Using PBE in CP2K, we look for the biaxial strain in the (110) plane at which the volume per atom of HfO2 (P4_2/nmc) equals 11.6 Å³ to within 0.1 Å³. We can run the calculation at -1.5, 0, +1.5 and +3 %, and at no other setting.

A first run at 0 % yields 11.0 Å³. The result so far is too low, and stretching a crystal usually gives it more volume. On that basis the search continues with +3 %, which returns 11.6 Å³. With this result inside the tolerance, the search is complete. It took two runs in total.